Which of 10 films with (100) faces has an ionisation energy of 8.924 eV, within 0.100 eV? The ionisation energy is calculated with PBE in CP2K 2026.2, one candidate at a time.

Earlier calculations provide the band gap for each candidate, as listed in the table.

```
candidate	crystal structure	film	band gap (eV)
YNbO4(100)	P2_1	5.2 Å	2.8
LaTaO4(100)	I-4m2	8.0 Å	3.5
SiO2(100)	rutile	16.9 Å	4.7
Si3Ge2(100)	C2/m	5.7 Å, H-capped	1.7
SrHfO3(100)	I4/mcm	8.7 Å	3.6
In2SeS(100)	Pmn2_1	4.1 Å	1.1
Si2Ge2SbN3O2(100)	–	10 Å, Sb at the surface	1.0
SiGeSn(100)	C2/m	12.4 Å, H-capped	0.4
HfSnO4(100)	Cmmm	13.4 Å	1.2
ZrTiO4(100)	C2/m	15.6 Å	2.3
```

Earlier work on films with (100) faces shows a trend. A larger band gap mostly comes with a higher ionisation energy. The next candidate is chosen with this in mind. The search begins with Si2Ge2SbN3O2(100), which gives an ionisation energy of 4.276 eV. The result is too low. We turn to a larger band gap and choose SiO2(100) (4.7 eV). It yields 8.880 eV. This meets the target of 8.924 eV, so the search ends here.